The change in volume per atom of 11 hafnium-doped crystals that contain silicon is calculated one candidate at a time, with PET-OMAD-S in UPET, until one reaches -1.409 % within 0.100 %. The distance to the site's neighbours of each candidate, known from earlier calculations, is listed below.

```
candidate	crystal structure	defect	mean distance to neighbours (Å)
TiTaSi2	P-6m2	Hf-doped, cell of 36 atoms	2.8278
Ti2Pd3Si2	R3m	Hf-doped, cell of 28 atoms	2.8927
ZrNi2Si2	I4/mmm	Hf-doped, cell of 25 atoms	2.9581
Ti3VSi8	C222	Hf-doped, cell of 24 atoms	2.7231
Sc4Ir7Si6	Im-3m	Hf-doped, cell of 34 atoms	2.8487
YSi2	P6/mmm	Hf-doped, cell of 36 atoms	2.9829
Ti5Si3	P6_3/mcm	Hf-doped, cell of 48 atoms	2.6520
V5SiB2	I4/mcm	Hf-doped, cell of 32 atoms	2.3547
Ti3Ta3Si2C4	P3m1	Hf-doped, cell of 48 atoms	2.2516
Y5Si3	P6_3/mcm	Hf-doped, cell of 32 atoms	2.9345
Ti3Co2NiSi3	Amm2	Hf-doped, cell of 36 atoms	2.8357
```

Among hafnium-doped crystals that contain silicon, those with a larger distance to the site's neighbours have mostly had a smaller change in volume per atom in earlier results, and the search uses this.

The first candidate is Hf-doped V5SiB2, with a change in volume per atom of 2.297 %.

The value lies above the target, so Hf-doped YSi2 is chosen for its larger distance to the site's neighbours, 2.9829 Å. It yields -1.410 %.

This meets the target within the tolerance, so the search ends here with this crystal.